The thickness of a film with (100) faces at which Cd3SeS2 (Imm2) reaches a desired electron affinity

We look for the thickness of a film with (100) faces that brings the electron affinity of Cd3SeS2 (Imm2) to 3.883 eV, within 0.030 eV, using HSE06@PBE calculations in GPAW. Before these calculations, r2SCAN relaxes the crystal structures. Only the settings 4.2, 6.3, 8.4 and 10.4 Å are available for calculation.

A first calculation at 10.4 Å yields 4.169 eV.

The search starts at an extreme setting, and the value there is too high. That leaves only one direction to go. Setting 6.3 Å comes next and yields 3.889 eV. That meets the target of 3.883 eV within the tolerance, so no further runs are needed.